This brief searches 9 crystals that contain aluminium for a longitudinal speed of sound of 6.73 km/s within 0.20 km/s. Candidates are calculated one by one with optB86b-vdW in VASP.

Below is the mean nearest-neighbour distance of each candidate, taken from earlier calculations.

```
candidate    structure  mean nearest-neighbour distance (Å)
AlN        zinc blende                                1.901
ScAl3N4          P-43m                                1.940
ScAl3       Cu3Au type                                2.892
LiAl2Rh        Heusler                                2.605
AlPt7            Fm-3m                                2.778
AlN          rock salt                                2.028
Sc4Al3Ru         Im-3m                                2.873
Sc2AlN3          P-3m1                                2.163
AlRu2Si         P4/mmm                                2.538
```

The choice is guided by earlier results for crystals that contain aluminium: where the mean nearest-neighbour distance is larger, the longitudinal speed of sound is mostly lower.

1. Candidate one is AlN (zinc blende): 10.59 km/s.
2. That is too high. The next candidate has a larger mean nearest-neighbour distance: LiAl2Rh (2.605 Å), which gives 6.39 km/s.
3. Drawing a straight line through the last two points gives a mean nearest-neighbour distance of roughly 2.548 Å. Nearest among the rest is AlRu2Si (2.538 Å), yielding 6.96 km/s.

Search closed without a match. On the results so far and the rule guiding the search, the wanted crystal should have a mean nearest-neighbour distance between 2.538 Å and 2.605 Å, but none of the untried candidates falls within that range. The nearest result was that of AlRu2Si, at 6.96 km/s.